We looked for the strain along [001] under uniaxial stress that brings the minimum direct gap of Si (I-43m) to 1.497 eV (tolerance 0.010 eV), calculating with PW91 in GPAW. The crystal structures had been relaxed beforehand with PBE. Calculations can only be run at the following settings: 0, +1.2, +2.4 and +3.6 %.

We started at 0 %, which gives 1.556 eV. Starting from an extreme setting gave a value above the target. That leaves only the settings on one side, and +1.2 % comes next, at 1.496 eV. This is close enough to 1.497 eV, and the search ends after two runs. By interpolation, the value 1.497 eV itself lies at about +1.18 %.